Finding the biaxial strain in the (100) plane that gives In3AsP2 (I-4m2) a set in-plane stress

At which biaxial strain in the (100) plane does the in-plane stress of In3AsP2 (I-4m2) come to 0.68 GPa, within 0.20 GPa? We find out with GFN1-xTB in tblite. Only a fixed set of settings is available: -1.6, -0.8, +0.8 and +1.6 %.

Run one uses +1.6 % and yields 1.58 GPa.

Our current result is too high. Because more stretching needs more tensile stress, we choose -0.8 % next. That run gives -0.77 GPa.

The last two runs give a linear estimate of about +0.68 %. We choose +0.8 %, the closest setting, and find 0.78 GPa.

That is close enough to 0.68 GPa, and we stop here after three runs.